Using r2SCAN in VASP 6.6.1, I searched for the pressure that gives La2InAgSb4 (P-4m2) a lattice parameter c of 11.19 Å, within 0.03 Å. Runs were possible only at 0, 1.5, 3 and 6 GPa, so the answer is limited to these settings.

Starting at 3 GPa, I get 11.12 Å.

Because pressure usually shortens the lattice parameters and the current value is too low, the next setting to try is 1.5 GPa. It gives 11.28 Å. I could not find a setting within the tolerance. 1.5 GPa and 3 GPa are adjacent settings whose results bracket 11.19 Å, yet both miss it. 3 GPa comes closest, at 11.12 Å. Interpolating linearly between them puts the target at about 2.3 GPa.